This section determines the strain along [0001] under uniaxial stress at which TaCrWC (P-3m1) attains a transverse strain of −0.27 %, within 0.06 %, using LDA calculations carried out in Quantum ESPRESSO. Calculations are available at -2.4, -1.2, +1.2 and +2.4 % and at no other settings.

We begin at +2.4 %, where the calculation yields −0.56 %. With the current result too low, the next step follows from the fact that a crystal that is stretched in one direction usually shrinks across it. That step is −1.2 %, and its value is 0.30 %.

Fitting a straight line to the last two runs gives an estimate of about +1.2 % for the target. With +1.2 % as the nearest available setting, the result is −0.28 %. Since this falls within the tolerance, the search is complete.

Each of the runs discussed so far appears in the table that follows, arranged in order of execution.

```
strain (%)  transverse strain (%)
2.4                         −0.56
−1.2                         0.30
1.2                         −0.28
```